### Searching crystals that contain oxygen for a target band gap

Task: find which of 10 crystals that contain oxygen has a band gap of 1.766 eV within 0.100 eV, calculating the band gap with PBE in CP2K for one candidate at a time.

Known mean atomic mass of each candidate:

\begin{tabular}{lrr}
\hline
candidate & structure & mean atomic mass (u) \\
\hline
Ce2ZrO6 & P-3m1 & 51.9 \\
NaCrO2 & C2/m & 26.7 \\
IrO2 & fluorite & 74.7 \\
NaLi3O2 & Pn-3m & 12.6 \\
NaTa2AgO6 & R3 & 58.9 \\
YAl3O6 & Pm & 26.6 \\
YAuO2 & P3m1 & 79.5 \\
BaBiO3 & cubic perovskite & 78.9 \\
SiGeO4 & F222 & 27.5 \\
Mg3WPb3Sb2O14 & P321 & 58.5 \\
\hline
\end{tabular}

For crystals that contain oxygen, earlier results link a higher mean atomic mass mostly to a smaller band gap. The next candidate is picked accordingly.

The first run, for YAl3O6, gives 3.516 eV.

Too high. Next is Ce2ZrO6, whose mean atomic mass is higher (51.9 u). Result: 1.717 eV.

So this crystal is the one sought.